We want to find, among 14 crystals that contain yttrium, a crystal with an elastic constant C11 of 107.5 GPa, allowing 10.0 GPa either way. The elastic constant C11 is calculated one candidate after another with PET-OMat-S in UPET.

For each candidate, the formation energy has been calculated before, and we gather these values in the table below.

\begin{tabular}{lrr}
\hline
candidate & structure & formation energy (eV/atom) \\
\hline
GdYAs2 & R-3m & -1.550 \\
YMnAl & P4/nmm & -0.214 \\
Y2MgSiS6 & P-6m2 & -1.280 \\
Y2InN3 & I4/mmm & -1.097 \\
GdYN2 & P-6m2 & -1.621 \\
YPt2 & cubic Laves & -1.107 \\
Y3Sc2GaN6 & P3m1 & -1.492 \\
GdYPt2Sn2 & R3m & -1.008 \\
ErYGaCd & F-43m & -0.458 \\
YTl3 & Cu3Au type & -0.267 \\
YSc4N5 & I4/mmm & -1.889 \\
NaYInAg & P4mm & -0.223 \\
Na3SrYSe4 & P-43m & -1.279 \\
YGa2Ni2C & I4/mmm & -0.244 \\
\hline
\end{tabular}

For crystals that contain yttrium, earlier results indicate that formation energy and elastic constant C11 mostly run against each other. A higher formation energy tends to mean a smaller value of elastic constant C11, and we let this steer the search.

Beginning with Y3Sc2GaN6, we find 309.4 GPa. This is too high, so we turn to a crystal with a higher formation energy: YTl3, whose formation energy is −0.267 eV/atom. It gives 62.0 GPa. Joining the last two results by a straight line, we expect the target near a formation energy of −0.492 eV/atom. The closest remaining candidate is ErYGaCd, at −0.458 eV/atom, which yields 79.5 GPa. The value lies below the target, so the next candidate should have a lower formation energy. We take GdYPt2Sn2, with −1.008 eV/atom, and obtain 110.4 GPa. This is the crystal we were looking for, and it took four runs to find it.